**Finding the biaxial strain in the (0001) plane at which Mg2PCl (R3m) reaches a target mean nearest-neighbour distance**

At which biaxial strain in the (0001) plane the mean nearest-neighbour distance of Mg2PCl (R3m) comes to 2.4615 Å, within 0.0020 Å, is settled here by calculations with PBE in VASP 6.6.1. Within this work, runs are possible at -2.4, -1.2, 0, +1.2 and +2.4 % and at no other settings.

The first run, at 0 %, gives 2.4749 Å. It is known that stretching a crystal usually moves its atoms apart. With the present value too high, the next run therefore uses −1.2 %, which yields 2.4627 Å. This is within the tolerance, so the search ends here.